**Search over share of Fe replaced by Co for a wanted density of FeMoB (P-62m)**

It was to be found at which share of Fe replaced by Co the density of FeMoB (P-62m) comes to 8.853 g/cm³, within 0.010 g/cm³. For this, calculations were run with PBEsol in GPAW. Only 0, 33.3, 66.7 and 100 % are available as settings for these runs.

At 33.3 %, the first run gave 8.938 g/cm³. Too high a value was obtained, and one run does not show which way to go. A second run at 100 % gave 9.138 g/cm³. A straight line through the last two results gives about 5 % for the target. The nearest available setting is 0 %, which gave 8.848 g/cm³. The target of 8.853 g/cm³ is met within the tolerance, so no further runs were needed.